### Which of the crystals that contain palladium has the wanted maximum atomic spin moment

The question: which of 10 crystals that contain palladium has a maximum atomic spin moment of 2.58 μB, within 0.07 μB? The maximum atomic spin moment is calculated with PBEsol in the unnamed plane-wave code, for one candidate at a time.

From earlier calculations we have the mean nearest-neighbour distance of all candidates. The table lists them.

```
candidate    structure  mean nearest-neighbour distance (Å)
MnCo2Ni6Pd3         Pm                                 2.47
Mn2Ni3Pd3         P4mm                                 2.53
MnPd2Ge        Heusler                                 2.65
Fe2NiPd5        I4/mmm                                 2.67
Fe3Ni5PdPt3       Pmmm                                 2.51
Ni5Pd3              Pm                                 2.48
Co12Pd3Ir        P-6m2                                 2.46
Fe3Co3NiPd2       P31m                                 2.49
FeNiPd2         P4/mmm                                 2.62
Co4Pd             C2/m                                 2.43
```

For crystals that contain palladium, earlier results link mean nearest-neighbour distance and maximum atomic spin moment. Where the mean nearest-neighbour distance is larger, the maximum atomic spin moment is mostly larger too. That steers the search.

We begin with Mn2Ni3Pd3. It gives 3.53 μB. The result is above the target. We move to Co12Pd3Ir, with a smaller mean nearest-neighbour distance of 2.46 Å. Its result is 1.83 μB. A straight line through the last two results puts the target at a mean nearest-neighbour distance of about 2.49 Å. Of the candidates left, Fe3Co3NiPd2 comes nearest, at 2.49 Å, and it gave 2.62 μB. With 2.62 μB, Fe3Co3NiPd2 is on target. We needed three runs.